An ionisation energy of 6.008 eV, within 0.060 eV, is sought among 10 films with (11-20) faces. Candidates are calculated one after another with PW91 in SIESTA 5.4.2. The calculations used structures relaxed beforehand with PBEsol. Earlier calculations provide the band gap of all candidates. They are collected in the table below.

```
candidate           crystal structure             film  band gap (eV)
Si(11-20)                    P6_3/mmc  3.8 Å, H-capped            3.1
MgSe(11-20)                  wurtzite            6.3 Å            3.0
TiSiC2(11-20)                  P6_3mc            6.4 Å            0.8
Mg3HgTe3S(11-20)                 P3m1            6.7 Å            2.2
VGaC2(11-20)                   P6_3mc            6.6 Å            0.5
Pb5TeSeS3(11-20)                  R3m            6.4 Å            0.6
Cd4HgTe5(11-20)                   R3m            6.9 Å            1.6
GaIn2SbAs2(11-20)                P3m1            4.3 Å            1.5
Mg2Zn3Se2S3(11-20)                R3m            5.9 Å            3.0
AlInSe3(11-20)                    R3c           13.3 Å            0.9
```

Earlier results for films with (11-20) faces suggest a rule. A larger band gap mostly comes with a higher ionisation energy. Candidates were chosen with this in mind.

The search begins with VGaC2(11-20), which gives 4.413 eV.

The value is too low. The search moves to a larger band gap. Mg2Zn3Se2S3(11-20), with 3.0 eV, gives 5.961 eV.

This crystal is the one sought. The search needed two runs in total.